The ionisation energy of films with (100) faces: picking a crystal that meets a target

Here is a search problem. Which of these 11 films with (100) faces has an ionisation energy of 8.17 eV to within 0.08 eV? We answer it with VASP at the r2SCAN level, one candidate after another.

For each candidate, the band gap is known from earlier calculations and is shown in the table.

```
candidate       crystal structure             film  band gap (eV)
TiO2(100)                  rutile            6.9 Å           2.54
Mg2SeS(100)                  Pmmn            7.5 Å           2.14
Sc3InN4(100)               I4/mmm           11.3 Å           1.60
TiWO5(100)                 Pmn2_1            9.4 Å           1.49
NbSi2BiO8(100)              I-4m2            6.8 Å           2.51
Si5Ge(100)                   Imm2  3.9 Å, H-capped           2.35
Al2B3As5(100)                  C2           16.5 Å           1.10
Li2GePbS4(100)              I-42m            9.7 Å           2.24
In2AsN(100)                Pmn2_1            5.8 Å           0.86
RbAuI3(100)                  C2/m            5.9 Å           0.92
Cd2SeS(100)                Pmn2_1            4.3 Å           2.39
```

This trend holds for films with (100) faces in earlier results: a larger band gap mostly comes with a higher ionisation energy. It helps us decide which candidate to try.

Our first calculation is for Cd2SeS(100), and it gives an ionisation energy of 6.11 eV. Being below the target, the result points to a larger band gap. For TiO2(100) (band gap 2.54 eV), the calculation gave 8.13 eV. That matches the target of 8.17 eV, so the search ends with this crystal.